# Candidates among crystals that contain palladium for a specified maximum zone-centre phonon frequency without LO shift

The aim is to find, among 11 crystals that contain palladium, a crystal with a maximum zone-centre phonon frequency without LO shift of 267.87 cm⁻¹, to within 5.00 cm⁻¹. Each candidate is calculated in turn with EAM in LAMMPS. I start from the mean nearest-neighbour distances of the candidates, which earlier calculations provide:

| candidate | mean nearest-neighbour distance (Å) |
|---|---|
| Fe4NiPd2Pt (C2/m) | 2.595 |
| CoNi4Pd5 (P-6m2) | 2.651 |
| Co7Pd6Pt (P4/mmm) | 2.632 |
| Au5Pd3 (I4/mmm) | 2.834 |
| Au3Pd (I4/mmm) | 2.850 |
| Ni2PdPt (C2/m) | 2.596 |
| Au3Pd2 (C2/m) | 2.818 |
| Co2PdPt (Pmmm) | 2.614 |
| Fe2PdPt (Pmmm) | 2.618 |
| Co2NiPd2 (R3m) | 2.551 |
| CoNi4Pd2Pt (P4mm) | 2.513 |

I rely on a trend from earlier results for crystals that contain palladium: those whose mean nearest-neighbour distance is larger mostly have a maximum zone-centre phonon frequency without LO shift that is lower.

My first run is for Co2NiPd2. The maximum zone-centre phonon frequency without LO shift is 288.84 cm⁻¹. Too high. I pick Ni2PdPt, with a larger mean nearest-neighbour distance of 2.596 Å, and get 263.65 cm⁻¹. This crystal meets the target, which ends the search after two runs.